### Tuning the effective hole mass of In2SeS (P-6m2) by biaxial strain in the (0001) plane

The aim was to find the biaxial strain in the (0001) plane at which the effective hole mass of In2SeS (P-6m2) came to 0.279 mₑ, within 0.007 mₑ. The runs used r2SCAN+D4 in VASP 6.6.1. Only a fixed set of settings was available for the simulations: -1, 0, +1 and +2 %.

The initial run was made at 0 % and gave 0.294 mₑ.

The value was above the target, but one run gave no direction, so the next was made at +1 %, giving 0.260 mₑ.

In the end the target of 0.279 mₑ was bracketed but not met. The results for the neighbouring settings 0 % and +1 % both fell outside the tolerance, with 0 % nearer at 0.294 mₑ. Joining them with a straight line gave an estimate of about +0.4 % for the point where the target would be reached.